On the biaxial strain in the (001) plane required for a given mean nearest-neighbour distance of InSb (rock salt)

The question is at which biaxial strain in the (001) plane the mean nearest-neighbour distance of InSb (rock salt) reaches 3.035 Å, within 0.001 Å. I approached it with r2SCAN calculations in VASP. The available settings are limited to 0, +0.5, +1 and +1.5 %, so the answer has to be taken from among these.

At +1.5 %, the calculation gives 3.023 Å. With the first run at the end of the available range giving a value that is too low, all remaining settings lie on one side of it. Of these, +1 % is tried next and gives 3.031 Å. Still short of the target, though moving the right way. A run further along, at 0 %, gave 3.044 Å. Drawing a straight line through the two most recent points puts the target near +0.69 %, so the next run is at +0.5 %, the closest setting available, and it yields 3.038 Å. The target of 3.035 Å falls between the results obtained at the neighbouring settings +0.5 % and +1 %. Neither is within the tolerance, so no setting is found. The closest result is the one for +0.5 %, namely 3.038 Å. A linear estimate between the two points gives about +0.71 %.